**Tuning the mean nearest-neighbour distance of Mg2ZnCdS4 (I-42m) through the biaxial strain in the (001) plane**

The aim of this part of the work was to locate the biaxial strain in the (001) plane for which the mean nearest-neighbour distance of Mg2ZnCdS4 (I-42m) equals 2.3552 Å within a tolerance of 0.0010 Å. The calculations were carried out with LDA in CP2K. Since runs are possible only at -2.4, -1.2, 0, +1.2 and +2.4 %, the answer is restricted to these values.

Starting at 0 %, we obtain 2.3664 Å. It is known that stretching a crystal usually moves its atoms apart. As the current result was too high, this pointed to -1.2 % as the next setting, and the run there gave 2.3607 Å.

The straight line defined by the last two results crosses the target at approximately -2.4 %, so the next run was made at -2.4 %, the nearest available setting. It yields 2.3551 Å. The result is thus within the tolerance, and the search concluded after three runs in total.